Suppose we need Ta2Nb2CN3 (I4/mmm) with a lattice parameter c of 8.8007 Å, within 0.0040 Å. Which pressure achieves this? Calculations with r2SCAN in VASP will tell. Calculations are available only at the following settings: 0, 2.5, 5, 7.5 and 10 GPa.

To start, we try 0 GPa, which gives 8.8685 Å. Physics tells us that pressure usually shortens the lattice parameters. With the current value too high, the search moves to 2.5 GPa, which gives 8.8455 Å. From a linear estimate based on the last two results, the target lies near 7.4 GPa. At 7.5 GPa, the closest setting, the result is 8.8022 Å. We have reached the target of 8.8007 Å within the tolerance, so we stop.